The question addressed here is at which pressure the maximum zone-centre phonon frequency without LO shift of Li2LaIn (Heusler) reaches 323.75 cm⁻¹, within 0.60 cm⁻¹, and calculations with VASP at the PBEsol level are used to answer it. It should be kept in mind that the available settings are limited to 0, 0.5, 1 and 2 GPa.

The first run, at 0 GPa, gives 320.15 cm⁻¹.
A value that is too low at the very end of the range leaves only the settings on one side to be tried, and the search accordingly moved to 1 GPa, where the result was 326.41 cm⁻¹.
The last two results, joined by a straight line, point to a setting of about 0.58 GPa. The nearest one, 0.5 GPa, gives 323.40 cm⁻¹.
Since this meets the target of 323.75 cm⁻¹ within the tolerance, the search ended here, having required three runs in all.